The search concerned Au (fcc): at which share of Au replaced by Rh would its lattice parameter a be 4.006 Å, within 0.010 Å? It was carried out with PBEsol in Quantum ESPRESSO 7.5. Only the settings 0, 25, 50, 75 and 100 % were open to calculation.

The value obtained in the first run, at 0 %, was 4.081 Å. The first run used the extreme setting at one end of the available range, and its value was already too high. Only settings on one side of it could therefore bring the value down, and the next run used 50 %, which gave 3.932 Å. A linear estimate from the last two runs placed the target near 25 %. The run was made at the nearest available setting, 25 %, and gave 4.005 Å. Since the value was within the tolerance, the search concluded, having required three runs in all.